## Picking a crystal from crystals that contain sulfur by its elastic constant C33

This page records a search among 11 crystals that contain sulfur for an elastic constant C33 of 105 GPa (tolerance 2 GPa). Calculations were done one by one with PBE in GPAW.

The volume per atom of each candidate is already known from earlier calculations, and I list it in the table below.

\begin{tabular}{lrr}
\hline
candidate & structure & volume per atom (Å³) \\
\hline
Ge2SeS & R-3m & 21.268 \\
BeS & wurtzite & 14.601 \\
ZnHgS2 & P6\_3mc & 23.385 \\
Ba3ZnP2S & P4/mmm & 33.958 \\
AlInS3 & R3c & 19.912 \\
MnS & R-3m & 16.886 \\
RbMg2AsS & I-4m2 & 31.075 \\
Cu3AgSO & R3m & 17.216 \\
YAgS2 & R-3m & 21.559 \\
NaYS2 & R-3m & 22.895 \\
Zn3TeSeS & P3m1 & 24.214 \\
\hline
\end{tabular}

In earlier results for crystals that contain sulfur, the elastic constant C33 is mostly lower when the volume per atom is larger. This trend guides the choice.

For MnS, the first one I calculated, the elastic constant C33 is 125 GPa.

Since the result is above the target, I picked AlInS3, with a larger volume per atom of 19.912 Å³. Its result is 131 GPa.

For AlInS3 the value went the wrong way despite its volume per atom. The rule of thumb does not hold every time, and I carried on. Since the result is above the target, I picked Zn3TeSeS, with a larger volume per atom of 24.214 Å³. Its result is 106 GPa.

That is close enough to 105 GPa, so the search ends with this crystal.